Among 12 crystals of space group Pm-3n I want to find one with a lattice parameter a of 4.7369 Å, within 0.0200 Å. The lattice parameter a is computed with PET-OMAD-S in UPET for one candidate after another. For every candidate the mean atomic mass is known in advance, as the following table shows.

| candidate | mean atomic mass (u) |
|---|---|
| V3Pb | 90 |
| Nb3As | 88 |
| V3Pt | 87 |
| V3Au | 87 |
| Ta3Pt | 184 |
| MgNb3 | 76 |
| Ti3Pt | 85 |
| Nb3Pt | 118 |
| Cr3Si | 46 |
| Cr3Sn | 69 |
| Nb3In | 98 |
| V3As | 57 |

I rely on a pattern seen earlier for crystals of space group Pm-3n: those with a higher mean atomic mass mostly show a larger lattice parameter a.

My first choice is Ti3Pt, with a result of 4.9794 Å.

The result is too high. The next candidate should have a lower mean atomic mass, so I take Cr3Si, with 46 u, and obtain 4.4654 Å.

A straight line through the last two results puts the target at a mean atomic mass of about 67 u. Of the crystals left, Cr3Sn comes nearest, at 69 u, and it gives 4.7294 Å.

That meets the target 4.7369 Å within the tolerance, so the search ends with this crystal.